### Zr3Cu4Ge2 (P-62m): adjusting strain along [1-100] under uniaxial stress to reach a target volume per atom

The aim is to find the strain along [1-100] under uniaxial stress at which Zr3Cu4Ge2 (P-62m) has a volume per atom of 15.75 Å³, to within 0.01 Å³. The runs use PET-MAD-S 1.6 in UPET 0.3.1. The settings available for the runs are -1, 0, +1 and +2 %, and no others.

Run one is at 0 %. It gives 15.77 Å³. The value so far is too high. Since stretching a crystal usually gives it more volume, we move to −1 %, which gives 15.71 Å³. No setting meets the tolerance. The target 15.75 Å³ falls between −1 % and 0 %, two neighbouring settings, and the closer of the two is 0 % at 15.77 Å³. Interpolating linearly between them gives about −0.3 %.